**Setting the strain normal to the plane of NaNiSe2 (C2/c) by biaxial strain in the (001) plane**

We looked for the biaxial strain in the (001) plane that brings the strain normal to the plane of NaNiSe2 (C2/c) to 2.24 % (tolerance 0.20 %), calculating with PBEsol in VASP 6.6.1. Calculations can only be run at the following settings: -2, -1, +1 and +2 %.

Starting at -1 %, we obtain 0.99 %.

So far the result is too low, and a crystal that is stretched in a plane usually gets thinner across it. That points to -2 %, which gives 2.18 %. This is close enough to 2.24 %, and the search ends after two runs.